Searching crystals of space group Pmmm for a set density of states near the Fermi level

Which of 9 crystals of space group Pmmm had a density of states near the Fermi level of 1.243 states/eV per atom, within 0.020 states/eV per atom? We calculated one candidate after another with LDA (VWN) in FLEUR. Before these calculations, the crystal structures were relaxed with PBEsol.

For guidance, the mean atomic mass was already available for every candidate, as listed.

| candidate | mean atomic mass (u) |
|---|---|
| ZrTi2VSi4 | 43.78 |
| Zn2NiCu | 63.25 |
| TiTaGe2 | 93.52 |
| CoNiPt2 | 126.95 |
| Mn2NiPt | 90.91 |
| Al4NiCu2Ru | 49.35 |
| ZrTi2TaSi4 | 60.03 |
| ZrTi2NbSi4 | 49.03 |
| NiPtMo2 | 111.42 |

We relied on a trend seen earlier for crystals of space group Pmmm, where those with a higher mean atomic mass mostly also had a higher density of states near the Fermi level.

1. The first candidate was NiPtMo2, with a density of states near the Fermi level of 0.817 states/eV per atom.
2. The value fell short of the target, so we moved to a higher mean atomic mass and took CoNiPt2 (126.95 u), which gave 1.234 states/eV per atom.

That matched the target of 1.243 states/eV per atom, so the search stopped after two runs.